Here is the question. Which of these 11 crystals of three elements has a band gap of 2.3 eV, within 0.2 eV? We calculate the band gap one candidate at a time, with PBE0@PBE in GPAW. The geometries were fixed in advance. They had been relaxed with PBEsol.

The mean atomic mass is available for all candidates. Here are the values:

| candidate | mean atomic mass (u) |
|---|---|
| Tl4SnS4 (P-43m) | 118 |
| Zr5SiN8 (I-4) | 43 |
| GeSnO4 (Pmn2_1) | 43 |
| MgSO4 (Cmcm) | 20 |
| LiAlO2 (P4_12_12) | 16 |
| LiNbO3 (P4mm) | 30 |
| LiNbO3 (cubic perovskite) | 30 |
| Mg5ZnO6 (C2/m) | 24 |
| SrZrO3 (I4/mcm) | 45 |
| CsAuSe (Cmcm) | 136 |
| Zn2SeS (P3m1) | 60 |

We can lean on earlier results for crystals of three elements. In those, the band gap is mostly smaller where the mean atomic mass is higher. So we pick candidates with that in mind.

First up is SrZrO3, which gives 6.4 eV. The value is above the target. Next comes a crystal with a higher mean atomic mass: Tl4SnS4, at 118 u. Its result is 2.3 eV. This meets 2.3 eV within the tolerance. So the search has found its crystal.